For MgSe (rock salt), the share of Se replaced by S giving a band gap of 2.64 eV, within 0.05 eV, was sought. The runs used r2SCAN in GPAW. The calculations used structures previously relaxed with PBEsol. Runs were available for 0, 25, 50 and 100 %, and only for these.

A first run was made at 50 %. It gave 2.88 eV.

Too high so far. The direction could not be told from one run, so a run at 100 % was added, which gave 3.52 eV.

A straight line through the last two runs reached the target at about 31 %. The nearest available setting was 25 %, which gave 2.64 eV.

Since this met the target within the tolerance, the search was complete after three runs.